## A search by bulk modulus among crystals of space group P6_3/mmc

The task: among 13 crystals of space group P6_3/mmc, find a crystal with a bulk modulus of 66 GPa, within 6 GPa. VASP 6.6.1 with PBE calculates one candidate after another.

For each candidate, the formation energy is already known from earlier calculations:

| candidate | formation energy (eV/atom) |
|---|---|
| MgO | -2.6944 |
| TiAs | -0.9244 |
| GaInTe3 | -0.0985 |
| Na2LiSn | -0.1744 |
| Na3Bi | -0.3857 |
| YAlO3 | -3.2622 |
| Hf2SN2 | -1.7751 |
| CuInS2 | -0.3826 |
| GaCuO2 | -1.3225 |
| TiMoN2 | -0.9541 |
| GaAuO2 | -1.1605 |
| Li3P | -0.7200 |
| MgGa2P2 | -0.3927 |

To choose among the candidates, the search uses what earlier results show for crystals of space group P6_3/mmc, namely that a higher formation energy mostly comes with a lower bulk modulus.

We begin with MgO and obtain 127 GPa. Since the value is too high, we choose GaCuO2, with a higher formation energy of -1.3225 eV/atom. The calculation gives 149 GPa. Against the rule of thumb, GaCuO2 takes us further from the target. The formation energy does not decide the outcome alone. Since the value is too high, we choose CuInS2, with a higher formation energy of -0.3826 eV/atom. The calculation gives 58 GPa. A linear estimate gives a formation energy of about -0.4652 eV/atom. MgGa2P2 comes nearest among the remaining candidates, with -0.3927 eV/atom, and its result is 68 GPa. This value meets the target of 66 GPa, so the search has found its crystal.